How the lattice parameter c of TaV2BiO10 (Pm) depends on pressure

For TaV2BiO10 (Pm), I searched for the pressure that gives a lattice parameter c of 12.7448 Å, within 0.0070 Å. The runs used PET-OMat-S in UPET 0.3.1. The runs are limited to 0, 2, 4 and 6 GPa.

At 0 GPa, the first result is 12.8843 Å. The current value is too high. The relevant fact here is that pressure usually shortens the lattice parameters. Following it, the next setting is 4 GPa. That run gives 12.7921 Å. A straight line through the last two runs reaches the target at about 6.1 GPa. The nearest available setting is 6 GPa, which gives 12.7495 Å. That result meets the target within the tolerance. No further runs are needed.

I have put every run in the table below, in order.

| pressure (GPa) | c (Å) |
|---|---|
| 0 | 12.8843 |
| 4 | 12.7921 |
| 6 | 12.7495 |